We want to find the biaxial strain in the (010) plane that brings the mean nearest-neighbour distance of ZrHfPdPtSi2 (Pmc2_1) to 2.561 Å, with a tolerance of 0.001 Å, using PBEsol calculations in VASP 6.6.1. In this exercise the calculations can be carried out only at the settings -0.8, 0, +0.8 and +1.6 %, so the answer must be chosen from among these values.

The first run, at 0 %, gives 2.553 Å.

At this stage the value is too low. It is known that stretching a crystal usually moves its atoms apart, and so the setting +0.8 % should bring the value closer to the target. The run gives 2.561 Å. The result is within the tolerance of the target, so we stop here, having made two runs.